Search among crystals with the wurtzite structure for a given minimum optical phonon frequency

Goal: among 11 crystals with the wurtzite structure, find one with a minimum optical phonon frequency of 134.9 cm⁻¹ within 9.0 cm⁻¹. The minimum optical phonon frequency is computed with PW91 in SIESTA for one candidate after another.

I collected the mean nearest-neighbour distance of the candidates from earlier calculations in the following table.

\begin{tabular}{lr}
\hline
candidate & mean nearest-neighbour distance (Å) \\
\hline
CdSe & 2.6671 \\
ZnTe & 2.6648 \\
ZnSe & 2.4752 \\
ZnS & 2.3500 \\
CuCl & 2.3568 \\
InSb & 2.8795 \\
AlSb & 2.7044 \\
SiC & 1.9017 \\
GaN & 1.9734 \\
BN & 1.5707 \\
AlN & 1.9053 \\
\hline
\end{tabular}

Earlier results for crystals with the wurtzite structure show that those with a larger mean nearest-neighbour distance mostly have a lower minimum optical phonon frequency. This relation guides the choice among the candidates.

For AlSb, the first candidate, I get 48.1 cm⁻¹. Below the target, so next comes ZnSe, whose mean nearest-neighbour distance is smaller at 2.4752 Å. It gives 58.9 cm⁻¹. The value lies below the target, which points to a smaller mean nearest-neighbour distance. The next candidate is ZnS, with 2.3500 Å, and it yields 84.3 cm⁻¹. A straight line through the last two points gives a target mean nearest-neighbour distance of roughly 2.1006 Å. Among those left, GaN is closest at 1.9734 Å, and its result is 132.8 cm⁻¹. This is the crystal I was looking for, so the search ends here.